Worked example: searching crystals that contain zinc for a given bulk modulus

Using VASP and PBEsol, the bulk modulus of 14 crystals that contain zinc is calculated candidate by candidate until one reaches 51.91 GPa within 5.00 GPa. Here are the candidates together with their volume per atom, taken from earlier calculations.

| candidate | structure | volume per atom (Å³) |
|---|---|---|
| MgZnF4 | I4_1md | 11.282 |
| ZnPdF6 | R-3 | 12.161 |
| TiZnN2 | I-42d | 11.825 |
| ZnTe | NiAs type | 22.886 |
| ZnSiAsP | I2_12_12_1 | 20.002 |
| Zn3CdSe4 | P3m1 | 23.832 |
| ScZn2Al3O8 | R-3m | 10.048 |
| ZnGeO3 | R-3c | 11.005 |
| HfZn2Ge | P4/mmm | 15.805 |
| GdZn | CsCl type | 22.123 |
| Na2MgZnAs2 | P-4m2 | 21.156 |
| ZnBeCdTe3 | Cc | 27.669 |
| ZnHg2Se3 | P3m1 | 26.744 |
| CaZn2As2 | P-3m1 | 20.403 |

Here we rely on earlier results for crystals that contain zinc, in which a larger volume per atom mostly goes together with a lower bulk modulus. The first candidate is ZnTe, whose bulk modulus comes out as 63.99 GPa. To bring the value down, Zn3CdSe4 is calculated (volume per atom 23.832 Å³, larger): 60.07 GPa. Too high, then. Next is ZnHg2Se3, whose volume per atom of 26.744 Å³ is larger, and it yields 54.34 GPa. With this crystal the search ends after three runs.